**Finding the pressure at which FeNi4Ru3 (R-3m) has the desired density**

This search concerns FeNi4Ru3 (R-3m): which pressure brings its density to 10.239 g/cm³, within 0.020 g/cm³? Each run is a calculation with PBE in GPAW. Runs can be carried out at the following settings only: 0, 2.5, 5 and 7.5 GPa.

Starting at 7.5 GPa, the result is 10.385 g/cm³.

As pressure raises the density, and the present result is too high, the setting 5 GPa lies on the appropriate side. Its run gives 10.281 g/cm³.

Moving in the same direction, the next run is made at 2.5 GPa, since the last step fell short. The result is 10.173 g/cm³.

Neither 2.5 GPa nor 5 GPa gives a result within the tolerance, although the target of 10.239 g/cm³ lies between them and no setting exists between the two. Of these, 5 GPa is closer, with 10.281 g/cm³. By a straight line between the two results, the target would be reached at about 4.0 GPa.